This search runs through 9 films with (010) faces one at a time, calculating the density of states near the Fermi level with r2SCAN in the unnamed plane-wave code, until one gives 0.157 states/eV per atom within 0.010 states/eV per atom.

Each candidate has a mean nearest-neighbour distance from earlier calculations. These are listed below.

\begin{tabular}{lrrr}
\hline
candidate & crystal structure & film & mean nearest-neighbour distance (Å) \\
\hline
NiIrSi2(010) & Pmc2\_1 & 17.9 Å & 2.31 \\
NiPdSiGe(010) & Pmc2\_1 & 11.9 Å & 2.35 \\
CoPtSi2(010) & – & 12 Å, Pt at the surface & 2.28 \\
HfVO4(010) & Cmmm & 13.2 Å & 1.92 \\
ZrHfTiN3(010) & Imm2 & 8.9 Å & 2.13 \\
TiNbSiGe(010) & Cm & 9.1 Å & 2.56 \\
TiSi(010) & Pnma & 7.3 Å & 2.44 \\
Th3ZrSi2Ge2(010) & – & 12 Å, Zr at the surface & 2.80 \\
Al2Cu2Sn(010) & – & 9 Å, Sn at the surface & 2.56 \\
\hline
\end{tabular}

The choice of the next candidate follows a trend from earlier results for films with (010) faces: where the mean nearest-neighbour distance is larger, the density of states near the Fermi level is mostly higher as well. First, NiPdSiGe(010) is calculated. Result: 0.432 states/eV per atom. Since the value is above the target, the search moves to a smaller mean nearest-neighbour distance. ZrHfTiN3(010), at 2.13 Å, yields 0.434 states/eV per atom. The result for ZrHfTiN3(010) moved away from the target, against the rule of thumb. The mean nearest-neighbour distance alone does not decide the outcome. The search continues. Since the value is above the target, the search moves to a smaller mean nearest-neighbour distance. HfVO4(010), at 1.92 Å, yields 0.154 states/eV per atom. The search ends with this crystal.